The question is at which share of Te replaced by O the volume per atom of ZnTe (zinc blende) reaches 19.42 Å³, within 2.00 Å³. Calculations with PET-OMAD-S in UPET answer it. Only the settings 0, 25, 75 and 100 % are available for runs.

The first run, at 25 %, gives 23.03 Å³. The result is too high. A second point is needed to find the direction. At 100 % the value is 11.79 Å³. The target falls between the runs at 25 % and 100 %. The next run is placed at 75 %. The result is 14.93 Å³. No available setting meets the target of 19.42 Å³. The two neighbouring settings 25 % and 75 % bracket it. Both results fall outside the tolerance. The nearest is 25 %, which gives 23.03 Å³. Linear interpolation puts the target near 47 %.